BaCaNb2O6 (P4/mmm): solving for the strain along [100] under uniaxial stress that yields a given volume per atom

The question here is at which strain along [100] under uniaxial stress the volume per atom of BaCaNb2O6 (P4/mmm) reaches 13.114 Å³, within 0.007 Å³. We answer it with PBEsol calculations in the unnamed plane-wave code. You can choose from 0, +0.75, +1.5 and +2.25 %. Other settings cannot be run.

To begin, we calculate at 0 %. The result is 13.062 Å³. So far the value is too low, and stretching a crystal usually gives it more volume. That points to +1.5 % as the next setting, and it gives 13.160 Å³. From the last two runs, a linear estimate lands at about +0.80 %. The closest setting we have is +0.75 %. There the value is 13.111 Å³. The result falls within the tolerance, which completes the search.